Finding the share of Br replaced by Cl at which Cs4NbBiBr12 (R-3m) has the desired band gap

Calculations with PBE, run in GPAW 26.7.0, are used to find the share of Br replaced by Cl that gives Cs4NbBiBr12 (R-3m) a band gap of 0.577 eV within 0.006 eV. The available settings are limited to 0, 25, 66.7, 75 and 100 %, and no runs can be made at other values.

The initial run at 0 % gives a value of 0.450 eV. The first value, obtained at the extreme setting, falls short of the target. Only one side is left open, and the next run, with 25 %, gives 0.470 eV. The last step did not go far enough. Continuing to 75 % gives 0.520 eV. The change was in the right direction but too small. A run further on, at 100 %, gives 0.575 eV. This agrees with the target of 0.577 eV within the tolerance. The search stops.